The search varies the biaxial strain in its plane until the mean nearest-neighbour distance of GeSb2Te2S2 (single layer) matches 2.843 Å within 0.002 Å, using rVV10 in the unnamed code. Runs are possible at -1.6, -0.8, 0, +0.8 and +1.6 % only.

A first run at +1.6 % returns 2.850 Å. The current value is too high. It is known that stretching a crystal usually moves its atoms apart. This points the search to +0.8 %, and the run there gives 2.842 Å. This lies within the tolerance, so the search stops here. The runs, interpolated, reach exactly 2.843 Å at about +0.900 %.